## A search among crystals of space group P-43m for a prescribed band gap

The target is a band gap of 0.42 eV, within 0.03 eV, among 10 crystals of space group P-43m. The band gap is obtained for one candidate at a time from WC calculations in Elk. All values refer to crystal structures that had been relaxed with PBEsol in an earlier step.

The mean atomic mass of each candidate is already known and is listed below.

```
candidate,mean atomic mass (u)
Si5Ge3,45
AlIn3N4,53
Ge3Sn5,101
InB3As4,56
InB3Sb4,79
Si3Ge5,56
Al4Sb3As,69
InB3N4,25
In4Sb3As,112
InB3P4,34
```

For crystals of space group P-43m, earlier results indicate that the band gap is mostly smaller where the mean atomic mass is higher. The choice of the next candidate follows this. For InB3Sb4, the first candidate, the calculated band gap is 0.00 eV. As the value falls short of the target, the next candidate is chosen with a lower mean atomic mass. This is InB3As4 (56 u), which yields 0.00 eV. This is too low, so a crystal with a lower mean atomic mass is taken next: Si5Ge3, whose mean atomic mass is 45 u. It gives 0.40 eV. The search is complete, since this crystal meets the target, 0.42 eV.